## Screening of crystals that contain zinc for a target value of minimum direct gap

This search concerns 13 crystals that contain zinc, of which one with a minimum direct gap within 0.10 eV of 2.45 eV is to be found. Each candidate is evaluated separately in the unnamed code with HSE06. Prior to these calculations, the structures had been relaxed using r2SCAN.

The table below lists the candidates together with their mean atomic mass, which is available beforehand.

```
candidate    structure  mean atomic mass (u)
Cu2ZnSnS4        P-42m                 54.93
HfZnCu2S4        I-42m                 62.40
ZnCdO2            P3m1                 52.45
ZnSiN2             R3m                 30.37
Zn2AlAgSe4       I-42m                 72.69
Cu2ZnSnSe4         I-4                 78.38
ZnAlNO          Pmc2_1                 30.59
ZnSiO3             R-3                 28.29
MgZnO2            R-3m                 30.42
Mg2ZnCd2Te5        R3m                 97.68
TiZnN2            P3m1                 35.32
Zn3Cd3Se2S4       P3m1                 68.30
ZnSiO3            Imm2                 28.29
```

Among crystals that contain zinc, a higher mean atomic mass has mostly been found together with a smaller minimum direct gap in earlier results, and the search is guided accordingly.

Zn3Cd3Se2S4 was calculated first and yielded 2.22 eV.

As the last result is too low, HfZnCu2S4, with a lower mean atomic mass (62.40 u), was calculated next and gave 2.40 eV.

With this result inside the tolerance, the search among the crystals was concluded after two runs.